Exercise: at which strain along [001] under uniaxial stress does the volume per atom of Ge (diamond) reach 22.893 Å³, within 0.009 Å³? Calculations with SCAN in GPAW answer this. The search is restricted to 0, +0.5, +1 and +1.5 %, since no other settings can be run.

Run 1, at 0 %, gives 22.831 Å³. With the value too low and given that stretching a crystal usually gives it more volume, the search moves to +1 %. Result: 22.948 Å³. By a straight line through the last two runs, the target lies at about +0.53 %. Running +0.5 %, the closest available, yields 22.888 Å³. This is within the tolerance, and the search stops here, after three runs.